### Which of the crystals that contain niobium had the wanted bulk modulus

Which of 9 crystals that contain niobium had a bulk modulus of 143.40 GPa, within 5.00 GPa? The bulk modulus was calculated for one candidate at a time with PET-OMat-S in UPET 0.3.1.

The formation energy of the candidates had been calculated before, and the values appear in the table below.

| candidate | structure | formation energy (eV/atom) |
|---|---|---|
| Ta3Nb3P5C | R32 | −0.4133 |
| NbGaBi | Cc | 0.0111 |
| Ta3Nb3P4N2 | P1 | −0.7435 |
| Ti2NbN3 | Immm | −1.4977 |
| ZrTi3NbN5 | I4mm | −1.5805 |
| ZrNbMo2N4 | P2/m | −0.7924 |
| Hf3Nb3B4 | Amm2 | −0.5480 |
| TaNbAsP | Pmm2 | −0.7669 |
| TaNb2AsP2 | Cm | −0.8427 |

This rule held for crystals that contain niobium in earlier results: those with a higher formation energy mostly had a lower bulk modulus. It shaped the order of the search.

The first candidate was ZrTi3NbN5, with a bulk modulus of 266.97 GPa.

Since the value was above the target, Ta3Nb3P4N2 was tried next, with a higher formation energy of −0.7435 eV/atom. The result was 217.89 GPa.

With the result too high, the next pick was NbGaBi, whose formation energy was higher at 0.0111 eV/atom. It gave 86.91 GPa.

According to a linear estimate, the target corresponded to a formation energy of about −0.3143 eV/atom. The best match left was Ta3Nb3P5C, at −0.4133 eV/atom, giving 145.10 GPa.

This was the crystal in question, since its value lay within the tolerance of the target.